# Candidates among crystals of three elements for a set elastic constant C33

The target is an elastic constant C33 of 184 GPa with a tolerance of 20 GPa, among 16 crystals of three elements. Calculations use PET-MAD-S 1.6 in UPET, one candidate at a time.

The mean nearest-neighbour distance of every candidate is known from earlier calculations and listed below.

```
candidate,structure,mean nearest-neighbour distance (Å)
MgTiO3,R-3,1.901
Hg2SeS,P6_3mc,2.601
KClF2,R-3m,2.079
Pb5Te4S,I4/mmm,3.141
AlMoC,P31m,2.068
NaGaS2,I-42d,2.404
Si5CN8,I-4,1.644
K6ZnTe4,P6_3mc,3.141
LiYF4,R-3m,2.222
KTlBr2,P-3m1,3.318
Sc5AlN6,P31m,2.050
TiAgRu2,P4/mmm,2.650
Zr3Si3N8,R-3m,1.893
B2PN,R3m,1.692
Na6BiP,P-6m2,2.950
GaAlP2,P3m1,2.365
```

Earlier calculations on crystals of three elements show mean nearest-neighbour distances and elastic constants C33 mostly moving in opposite directions: a larger mean nearest-neighbour distance tends to come with a lower elastic constant C33. The search relies on this. The search starts with B2PN, which yields 628 GPa. To bring the value down, the next choice has a larger mean nearest-neighbour distance: Na6BiP, with 2.950 Å, giving 53 GPa. The last two results, joined by a straight line, point to a mean nearest-neighbour distance of roughly 2.663 Å. Among those left, TiAgRu2 is closest at 2.650 Å, and its result is 178 GPa. The result meets the target, so this crystal ends the search.